### Formation energy across crystals that contain zirconium: search for a target value

Which of 12 crystals that contain zirconium has a formation energy of -3.48 eV/atom, within 0.10 eV/atom? We calculate the formation energy for one candidate at a time with r2SCAN in the unnamed plane-wave code. For all candidates, the mean atomic mass is available beforehand, as listed below.

| candidate | structure | mean atomic mass (u) |
|---|---|---|
| ZrTi2N3 | I4/mmm | 38.2 |
| Ba2ZrRuO6 | Fm-3m | 56.3 |
| Ba3Zr2PbO9 | P-3m1 | 63.0 |
| SrZrO3 | P4mm | 45.4 |
| BaSrZrPbO6 | Pmm2 | 61.9 |
| Zr2W3N5 | P-6m2 | 80.4 |
| ZrNbGe4 | F222 | 79.1 |
| Ce3ZrO8 | C2/m | 53.3 |
| Zr5C2N3 | R-3m | 52.2 |
| Zr4CN2 | I-4m2 | 57.8 |
| ZrTaGe2 | R-3m | 104.4 |
| Zr2HfCN2 | P3m1 | 66.8 |

For crystals that contain zirconium, earlier results indicate that the mean atomic mass and the formation energy mostly rise together. The search therefore picks candidates by their mean atomic mass.

The first candidate is Ba2ZrRuO6, with a formation energy of -2.83 eV/atom.

Too high, so we turn to SrZrO3, whose mean atomic mass of 45.4 u is lower. It gives -3.55 eV/atom.

This meets the target of -3.48 eV/atom, and the search stops after two runs.